Determination of the volume per atom that gave GaAs (zinc blende) the wanted band gap

At which volume per atom does the band gap of GaAs (zinc blende) come to 0.52 eV, within 0.04 eV? RPBE+D3(BJ) calculations in VASP were used to find out. Runs were possible only at 21.686, 22.59, 23.041 and 23.945 Å³.

The first run, at 23.945 Å³, gave 0.21 eV.

The search started from an end setting, where the value was found to be too low. This left settings on one side only. 23.041 Å³ followed and yielded 0.50 eV.

This was within the tolerance, and the search ended after two runs.